## The biaxial strain in the (100) plane that gives BaCu2SnSe4 (Ama2) a chosen volume per atom

This entry records a search for the biaxial strain in the (100) plane at which BaCu2SnSe4 (Ama2) attains a volume per atom of 26.59 Å³ to within 0.04 Å³, using PBE in Quantum ESPRESSO. For this question the available runs cover -2.4, -1.6, -0.8 and 0 % only.

The first run, at 0 %, gives 27.44 Å³. The value so far is too high, and since stretching a crystal usually gives it more volume, the next setting to try is −1.6 %, which gives 26.89 Å³.

Taking a straight line through the previous two runs, the target falls at about −2.47 %, and the closest setting that can be used, −2.4 %, produces 26.57 Å³. With this the result falls inside the tolerance, so no further runs are needed.